### Searching crystals that contain barium for a target elastic constant C11

Among 12 crystals that contain barium, we search for one whose elastic constant C11 is 169 GPa within 9 GPa. The candidates are calculated one by one with PBEsol, using the unnamed code. The candidates and their volume per atom, as known from earlier calculations, are these:

\begin{tabular}{lr}
\hline
candidate & volume per atom (Å³) \\
\hline
Ba2LaRuO6 (R-3) & 15.318 \\
Ba3GaO5 (I4/mcm) & 16.657 \\
BaNbS3 (P6\_3/mmc) & 22.384 \\
BaNaTa2O6 (P4/mmm) & 12.923 \\
BaSn2PbO6 (P4/mmm) & 13.756 \\
BaO (NiAs type) & 19.865 \\
BaSrHfPbO6 (P4\_2/mmc) & 14.684 \\
BaTa2Al2Pb3O12 (I4mm) & 12.288 \\
Ba2Ti3PbO9 (P-3m1) & 12.356 \\
BaSrTi2O6 (Fm-3m) & 12.161 \\
Ba2CaTi3O9 (P-3m1) & 12.130 \\
Ba2TaGaO6 (P4/mmm) & 13.097 \\
\hline
\end{tabular}

In crystals that contain barium, as earlier results show, the elastic constant C11 mostly decreases as the volume per atom becomes larger. This served as our guide in the search.

Our first candidate, BaO, gives an elastic constant C11 of 115 GPa. To bring the value up, we take Ba3GaO5, which has a smaller volume per atom (16.657 Å³). This gives 112 GPa. Here the result for Ba3GaO5 went against the trend in volume per atom, moving away from the target. We take this into account and continue. Since the value is too low, the next choice is BaSrHfPbO6, with a smaller volume per atom of 14.684 Å³. Its result is 252 GPa. A straight-line estimate through the latest two results gives a volume per atom of about 15.854 Å³. Of the candidates not yet calculated, Ba2LaRuO6 lies nearest, at 15.318 Å³, and yields 171 GPa. This crystal is the one the search was after. Finding it took four runs in total.